# Finding the pressure that gives Hf3Se5S (P3m1) a desired maximum zone-centre phonon frequency without LO shift

This section seeks the pressure at which Hf3Se5S (P3m1) attains a maximum zone-centre phonon frequency without LO shift of 316 cm⁻¹, to within 1 cm⁻¹, using PBE+D3(BJ) as implemented in VASP 6.6.1. Calculations are available only at 0, 1, 2 and 4 GPa, so the answer can be given only in terms of these settings.

At 2 GPa, the initial run produces 312 cm⁻¹.
With the value too low and only one point available, it is unclear which way the setting should move, so a further run is made at 0 GPa, where the result is 302 cm⁻¹.
This moved the value away from the target, and the search therefore turns to the other side, at 4 GPa, which yields 318 cm⁻¹.
Since the target of 316 cm⁻¹ falls between the results at 2 GPa and 4 GPa, two adjacent settings, and neither is within the tolerance, the search concludes without a match. The nearer of the two is 4 GPa, which gave 318 cm⁻¹, and a linear interpolation suggests that the target would be reached near 3.3 GPa.

All of the calculations mentioned in this section are gathered in the following table, which preserves the order in which they were made.

```
pressure (GPa)  max. phonon at Γ, no LO shift (cm⁻¹)
2                                                312
0                                                302
4                                                318
```